# Which of the films that contain magnesium has the wanted surface energy

Among 13 films that contain magnesium, we look for one with a surface energy within 0.1 J/m² of 1.4 J/m². Calculations with PBEsol in GPAW 26.7.0 are run for one candidate at a time.

The table below lists the mean nearest-neighbour distance of every candidate, taken from earlier calculations.

| candidate | crystal structure | film | mean nearest-neighbour distance (Å) |
|---|---|---|---|
| MgZn3S4(11-20) | P3m1 | 3.8 Å | 2.26 |
| BaMgGe(100) | P4/nmm | 4.6 Å | 2.85 |
| MgGeO3(100) | Pnma | 5.1 Å | 1.87 |
| MgCdTeS(11-20) | R3m | 8.6 Å | 2.51 |
| La2MgTiO6(010) | P2_1/c | 5.6 Å | 1.99 |
| MgCdTe2(11-20) | P3m1 | 6.9 Å | 2.75 |
| MgGeN2(11-20) | P3m1 | 11.2 Å | 1.87 |
| Mg2Cu2SnSb(100) | Pmn2_1 | 8.7 Å | 2.61 |
| MgScGa(110) | half-Heusler | 9.0 Å | 2.73 |
| Mg2SeS(010) | Pmmn | 5.3 Å | 2.57 |
| MgSn2O5(001) | Cmcm | 5.1 Å | 1.96 |
| Mg2Si(110) | antifluorite | 11.2 Å | 2.70 |
| MgGeAsP(11-20) | R3m | 8.0 Å | 2.39 |

The choice is guided by earlier results for films that contain magnesium, in which a larger mean nearest-neighbour distance mostly comes with a lower surface energy.

Our first choice is BaMgGe(100), and its surface energy is 0.6 J/m².

The result is below the target. We therefore turn to a crystal with a smaller mean nearest-neighbour distance, namely MgZn3S4(11-20) (2.26 Å), and obtain 0.4 J/m².

With MgZn3S4(11-20), the value moved away from the target instead of towards it. This shows that the mean nearest-neighbour distance does not settle the matter alone, and the search continues. Since the value is too low, we choose MgGeO3(100), whose mean nearest-neighbour distance is smaller, at 1.87 Å. Its result is 1.3 J/m².

Its value matches the target of 1.4 J/m² within the tolerance, and the search stops after three runs.